### Searching among crystals that contain sulfur for a crystal with a set mean nearest-neighbour distance

Among 10 crystals that contain sulfur, I look for one whose mean nearest-neighbour distance is 1.99 Å within 0.04 Å. Each candidate gets its own SevenNet-l3i5 calculation in SevenNet 0.13.0.

The table below lists the mean atomic mass of each candidate, which is already known.

```
candidate         mean atomic mass (u)
K2Sn2CS (P3m1)                    59.9
BaSnSO2 (P4/mmm)                  64.0
LiBS2 (P3m1)                      20.5
Pb4SeS3 (I4/mmm)                 125.5
ZnS (rock salt)                   48.7
Mg5Te4S (R3m)                     66.4
Pb3SeS2 (I4/mmm)                 127.4
NiS (R3m)                         45.4
SrSO3 (P2_1/m)                    33.5
Ge3SnS4 (Pmmm)                    58.1
```

For crystals that contain sulfur, earlier results link a higher mean atomic mass to a larger mean nearest-neighbour distance in most cases. I pick candidates with this in mind. The search begins with Ge3SnS4. Its mean nearest-neighbour distance is 2.74 Å. The result is above the target. Next is LiBS2, with a lower mean atomic mass of 20.5 u, which gives 1.99 Å. LiBS2 meets the target with 1.99 Å, after two runs.